### Searching crystals that contain boron for a given density

Which of 12 crystals that contain boron has a density of 3.169 g/cm³, within 0.300 g/cm³? The density is calculated with r2SCAN in the unnamed code, one candidate at a time.

The mean atomic mass of each candidate is already known and listed below.

| candidate | mean atomic mass (u) |
|---|---|
| ScAl2BN4 (P3m1) | 21 |
| GaCu2BSe4 (I-4) | 65 |
| W2SiB (P-6m2) | 102 |
| HfVB2 (P4/mmm) | 63 |
| GaIn2B3P3N3 (P31m) | 39 |
| Mo6BC3 (Amm2) | 62 |
| Ga5BP6 (Cm) | 45 |
| Ba3BPO3 (P6_3/mmc) | 63 |
| AlWB (Cmcm) | 74 |
| TaNbB2 (P4/mmm) | 74 |
| LaRh2B2C (I4/mmm) | 63 |
| LiPbBO4 (I-4) | 41 |

For crystals that contain boron, earlier results indicate that a higher mean atomic mass mostly goes with a higher density. The search uses this relation.

For AlWB, chosen first, the result is 10.636 g/cm³. The value is too high. Moving to a lower mean atomic mass, we calculate GaIn2B3P3N3, whose mean atomic mass is 39 u, and obtain 4.910 g/cm³. A linear estimate places the target near a mean atomic mass of 28 u. The next candidate is ScAl2BN4 (21 u), the closest of those remaining, with a result of 3.338 g/cm³. Its result lies within the tolerance, so this is the crystal that was looked for.